Finding the share of O replaced by N for a set lattice parameter c in WO2 (rutile)

The search varies the share of O replaced by N until the lattice parameter c of WO2 (rutile) matches 2.7505 Å within 0.0050 Å, using PBE in CP2K 2026.2. Runs are possible at 0, 6.25, 12.5 and 25 % only.

The search begins at 0 %, which yields 2.6988 Å. The opening run takes the outermost setting and falls short of the target. No setting lies further out, so the next candidate is 6.25 %. It gives 2.7488 Å. This result is close enough to 2.7505 Å, and the search ends after two runs.